At which biaxial strain in the (010) plane does the in-plane stress of ZrHf2Al (Pmm2) come to -1.4 GPa, within 0.3 GPa? Calculations with PBEsol, run in VASP, are used to find out. Runs can be carried out at -1.6, -0.8, +0.8 and +1.6 %, and nowhere in between.

The first run, at -1.6 %, gives -3.1 GPa.

At this stage the result is too low. It is known that more stretching needs more tensile stress, so the search moved to -0.8 %, which gave -1.4 GPa.

As this is within the tolerance around the target, the search ends.